Using SevenNet-l3i5 in SevenNet 0.13.0, I looked for the biaxial strain in the (0001) plane at which the volume per atom of TlPt2S3 (P-3m1) equals 22.89 Å³ to within 0.03 Å³. The settings available to me were limited to -1.5, -0.75, 0, +0.75 and +1.5 %.

My first run, at +1.5 %, gives 23.49 Å³.

So far the value was too high. It is well established that stretching a crystal usually gives it more volume, so the next setting to try was 0 %, and it gave 23.17 Å³.

The linear estimate from the last two runs is about -1.31 %. The nearest setting I can use is -1.5 %, which gives 22.89 Å³.

This is within the tolerance, so the search is over.